The question was at which strain along [11-20] under uniaxial stress the density of TaVCN (P31m) reached 10.49 g/cm³, within 0.01 g/cm³. It was answered with PET-OMat-S calculations in UPET. Runs were available for -1.5, -0.75, 0, +0.75 and +1.5 %, and only for these.

Starting at +0.75 %, the calculation returned 10.53 g/cm³. It is known that stretching a crystal usually lowers its density. With the value too high, +1.5 % was chosen next and gave 10.49 g/cm³. With this the target of 10.49 g/cm³ was met within the tolerance, and the search stopped.